A search over the share of Fe replaced by Ru for a wanted net spin moment per atom of MnFeAs (P-62m)

At which share of Fe replaced by Ru does the net spin moment per atom of MnFeAs (P-62m) reach 1.414 μB, within 0.008 μB? This is answered by calculations with PBE+rVV10L in VASP 6.6.1. Before these calculations, the crystal structures had been relaxed with PBE. The possible settings for a run are limited to 0, 33.3, 66.7 and 100 %, so the answer has to be found among these values.

A first calculation at 66.7 % returns 1.365 μB. The value is too low so far. To learn how it responds, the next run is at 0 %, giving 1.489 μB. A linear estimate from the last two points puts the target near 40 %, so the run is made at 33.3 %, the closest setting available, and gives 1.416 μB. The target is reached at 33.3 %, where the calculation gives 1.416 μB. In all, three runs were made.